Searching crystals of three elements for a target band gap

PBE+D3 calculations in SIESTA 5.4.2 are run on 13 crystals of three elements, one at a time, until one shows a band gap of 3.703 eV within 0.200 eV. The mean atomic mass of each candidate is already known:

```
candidate,structure,mean atomic mass (u)
SrSnO3,R-3,50.87
ZnCdTe2,Pmn2_1,108.25
Mg2SiO4,spinel,20.10
LaAlO3,R-3c,42.78
CaMgF4,Cmcm,23.40
Si2SnO6,C2,30.10
AlGa3Sb4,P-43m,90.40
AlIn2N3,I-4m2,49.77
RbGaS2,C2/c,54.83
GaIn3P4,P-43m,67.26
RbClO3,R3m,33.78
ZnCdP4,F222,50.28
AlAgTe2,I-42d,97.51
```

Earlier calculations on crystals of three elements show mean atomic masses and band gaps mostly moving in opposite directions: a higher mean atomic mass tends to come with a smaller band gap. The search relies on this.

The first candidate is AlGa3Sb4, with a band gap of 0.215 eV. The value is too low. Moving to a lower mean atomic mass, we take RbClO3, whose mean atomic mass is 33.78 u, and obtain 4.684 eV. A linear estimate from the last two results places the target near a mean atomic mass of 46.21 u. The closest candidate left is LaAlO3, at 42.78 u, which yields 3.841 eV. LaAlO3 meets the target with 3.841 eV, after three runs.